This section finds the biaxial strain in the (0001) plane that gives Si5GeN8 (R-3m) a band gap of 2.39 eV. The tolerance is 0.02 eV. PBEsol calculations in SIESTA are used. Runs are possible only at -1.5, -0.75, 0, +0.75 and +1.5 %.

At 0 %, the first run gives 2.30 eV.

The result falls short of the target. With one point the direction is unknown, so we try +1.5 %, which gives 2.07 eV.

A straight line through the last two runs reaches the target at about -0.59 %. The nearest available setting is -0.75 %. It gives 2.38 eV.

This meets the target. At -0.75 % the value is 2.38 eV. The search took three runs.